Which of 11 crystals of space group P4/mmm has a maximum zone-centre phonon frequency without LO shift of 241.16 cm⁻¹, within 20.00 cm⁻¹? To find out, I calculated the maximum zone-centre phonon frequency without LO shift with PW91 in SIESTA for one candidate after another. The mean atomic mass of each candidate was already known. I list it below.

```
candidate   mean atomic mass (u)
LaPd2As2                     100
Sr2TiNbS6                     51
Sr2TiNbSe6                    79
TiAl2Cu                       41
CuIr                         128
Sr2NbSnO6                     48
ScInN2                        47
InH2F                         34
NbRu6Mo                       99
TiAl2Ag                       52
TiAl2Rh                       51
```

Among crystals of space group P4/mmm, the earlier calculations mostly pair a higher mean atomic mass with a lower maximum zone-centre phonon frequency without LO shift. I applied this rule only to crystals of space group P4/mmm when choosing the next candidate.

I calculated Sr2TiNbS6 first. The result was 402.09 cm⁻¹. Since the result was too high, the next candidate needed a higher mean atomic mass. I chose TiAl2Ag, with 52 u, and got 324.87 cm⁻¹. Too high. I picked Sr2TiNbSe6 next, with a higher mean atomic mass of 79 u, and obtained 241.65 cm⁻¹. With this result within the tolerance, the search is over after three runs, and this is the crystal I was after.